Adjustment of the biaxial strain in the (001) plane for a chosen density of Ce3Tl (Cu3Au type)

The question here is at which biaxial strain in the (001) plane the density of Ce3Tl (Cu3Au type) reaches 9.843 g/cm³, within 0.010 g/cm³. I answered it with PBEsol calculations in VASP. I could run the calculations only at the following settings: 0, +1, +2 and +3 %.

A first run at +3 % resulted in 9.690 g/cm³.
It is known that stretching a crystal usually lowers its density. Because the current value was too low, this pointed to +1 % as the next setting, and the run there gave 9.850 g/cm³.
With this value inside the tolerance, I ended the search, having made two runs.
An interpolation between the runs places the exact value of 9.843 g/cm³ at about +1.09 %.